Which of these 9 crystals of space group Cmcm has a shear modulus of 26.1 GPa, within 6.0 GPa? We calculate the shear modulus for one candidate at a time, using PET-MAD-S 1.6 in UPET. From earlier calculations we already know the mean nearest-neighbour distance of each candidate. Here they are:

| candidate | mean nearest-neighbour distance (Å) |
|---|---|
| Nb2MoN3 | 2.1880 |
| YAg | 3.0259 |
| Ti3Ru | 2.6518 |
| CsSrCl3 | 3.0115 |
| RbY2CuS4 | 2.6004 |
| WSiGe | 2.6251 |
| Cs2LiBi | 3.3554 |
| CsKCl2 | 3.1565 |
| BaAsF | 2.5994 |

For crystals of space group Cmcm, a larger mean nearest-neighbour distance mostly goes with a lower shear modulus, as earlier results show. That helps us decide which candidate to try.

We begin with Cs2LiBi, and the result is 6.0 GPa. Too low. So we look for a smaller mean nearest-neighbour distance and choose CsKCl2, at 3.1565 Å. Its result is 7.3 GPa. We are below the target, which points to a smaller mean nearest-neighbour distance. The next candidate is YAg, with a mean nearest-neighbour distance of 3.0259 Å, and it gives 20.5 GPa. We have found our crystal, so the search is finished.